We want the minimum direct gap of SiC (zinc blende) to be 4.1 eV, within 0.1 eV, and vary the strain along [110] under uniaxial stress to get there. The calculations use PBEsol+D3(BJ) in SIESTA. The calculations are limited to 0, +1.2, +2.4 and +3.6 %, and no other settings are possible.

The first run, at 0 %, gives 4.5 eV. Next run: +2.4 %, which gives 4.3 eV. It was chosen because the first run used a setting at one end of the range and gave too high a value, so all remaining candidates lie on one side.

The last step went the right way but not far enough, so the next run is at +3.6 %, further on. It gives 4.1 eV. That is close enough to the target 4.1 eV, and the search ends after three runs.